## Biaxial strain in the (0001) plane as a control parameter for the minimum direct gap of Na2BiSbO6 (R3)

At which biaxial strain in the (0001) plane does the minimum direct gap of Na2BiSbO6 (R3) reach 1.43 eV, within 0.02 eV? This section answers the question with PBE+D3(BJ) calculations in SIESTA. Before these calculations, all structures were relaxed with PBE. Calculations are available only at -1, 0, +1 and +2 %.

The first run, at 0 %, gives 1.55 eV.

The value exceeds the target, but one run alone does not reveal the direction to go. A second run at -1 % gives 1.65 eV.

From a linear estimate through the last two points, the target lies at about +1.2 %. The next run therefore uses +1 % and gives 1.43 eV.

The value falls within the tolerance, which ends the search after three runs.